Screening crystals that contain indium for a target band gap

I search 13 crystals that contain indium for a band gap of 1.15 eV, within 0.10 eV. Each candidate gets its own r2SCAN calculation in VASP 6.6.1. Before these calculations, PBEsol serves to relax the crystal structures. Here is the known mean atomic mass of every candidate.

\begin{tabular}{lr}
\hline
candidate & mean atomic mass (u) \\
\hline
Y6AlInN8 (P-42m) & 49 \\
AlGa2InBi2As2 (Pm) & 106 \\
AlIn5N6 (P31m) & 57 \\
InCuSeS (P3m1) & 72 \\
AlGaIn2Se6 (R3) & 80 \\
ScInAu2F6 (Fm-3m) & 67 \\
Hf4In2CN (P-3m1) & 121 \\
AlGa2In2As3P2 (Cm) & 68 \\
YScInN3 (Imm2) & 48 \\
Sc2GaInO6 (R3) & 37 \\
Sc3GaInN5 (Cm) & 39 \\
GaIn3Cu4O8 (P2/m) & 50 \\
Li2AlInSe4 (I-4) & 59 \\
\hline
\end{tabular}

For crystals that contain indium, earlier results show the band gap mostly falling as the mean atomic mass rises. I use this to pick the next candidate.

1. InCuSeS goes first, at 0.00 eV.
2. Since the result lies below the target, I pick YScInN3, whose mean atomic mass is lower at 48 u. It gives 1.62 eV.
3. A linear estimate places the target at a mean atomic mass near 55 u. Among the remaining crystals, AlIn5N6 with 57 u is closest. It gives 0.64 eV.
4. From the last two results, a straight line gives about 52 u for the mean atomic mass. I take GaIn3Cu4O8 (50 u), the nearest candidate left, and get 0.71 eV.
5. That is too low, so I take a crystal with a lower mean atomic mass next: Y6AlInN8, whose mean atomic mass is 49 u. It gives 1.09 eV.

That is within the tolerance, so this is the crystal the search was for.